A wanted density for In3P2N (Pm), reached by changing the share of In replaced by Al

At which share of In replaced by Al does the density of In3P2N (Pm) come to 5.23 g/cm³? The tolerance is 0.10 g/cm³. Runs are done with PBEsol in SIESTA 5.4.2. The available settings are 0, 33.3, 66.7, 83.3 and 100 %. No others can be run.

Starting point: 33.3 %. Result: 4.61 g/cm³.

Below target. With one point the trend is unknown, so 66.7 % is tried next. Result: 3.68 g/cm³.

The last two points on a straight line give about 11 % for the target. The run goes to 0 %, the nearest option, and gives 5.27 g/cm³.

The value is within the tolerance. The target was 5.23 g/cm³. Runs made: three runs.

Here are the runs, in the order in which they were done.

| share replaced (%) | density (g/cm³) |
|---|---|
| 33.3 | 4.61 |
| 66.7 | 3.68 |
| 0 | 5.27 |